# Search for the share of Bi replaced by Sb that gives Bi2Te3 (R-3m) a target density

At which share of Bi replaced by Sb does Bi2Te3 (R-3m) have a density of 6.8 g/cm³? A deviation of up to 0.1 g/cm³ is accepted. The search uses PBE+D3(BJ) calculations run in VASP 6.6.1. Calculations can be performed at 0, 12.5, 50, 87.5 and 100 % and at no other setting.

The first run is made at 12.5 %. It gives 7.8 g/cm³. The result lies above the target. The direction of change is not yet known. A second run follows at 50 %. It gives 7.3 g/cm³. A linear estimate from the last two runs gives about 88 %. The closest setting available is 87.5 %. The run there gives 6.8 g/cm³. This value is within the tolerance around the target of 6.8 g/cm³. The search is complete after three runs.